Using PET-OMAD-S in UPET 0.3.1, we search 12 crystals of space group C2 that contain tin for one with a longitudinal speed of sound of 5.45 km/s, allowing a deviation of 0.10 km/s. Candidates are calculated one at a time.

For each candidate we already have the mean nearest-neighbour distance from previous calculations:

```
candidate	mean nearest-neighbour distance (Å)
Cu3Au2Sn	2.6448
Cu4AuSn	2.6184
Cd2Sn2As3P	2.5687
Zn2Sn2SbP3	2.4313
Si8GeSn3	2.4366
Ge3Sn3N8	1.8880
Zn4SiSn3As8	2.4354
Si3GeSnC3	1.9865
Si8Ge2SnC	2.2147
Si8Ge3Sn	2.3941
Zn4SiSn3P8	2.3503
Cd2Sn2AsP3	2.5386
```

In earlier results for crystals of space group C2 that contain tin, the mean nearest-neighbour distance and the longitudinal speed of sound mostly move in opposite directions, so a larger mean nearest-neighbour distance points to a lower longitudinal speed of sound. This guides the choice.

For Cu3Au2Sn, the first candidate, the calculated longitudinal speed of sound is 3.57 km/s. Too low. The next choice is Zn4SiSn3P8, with a smaller mean nearest-neighbour distance of 2.3503 Å, and it yields 5.39 km/s. With a result this close to 5.45 km/s, this crystal is the answer, found after two runs.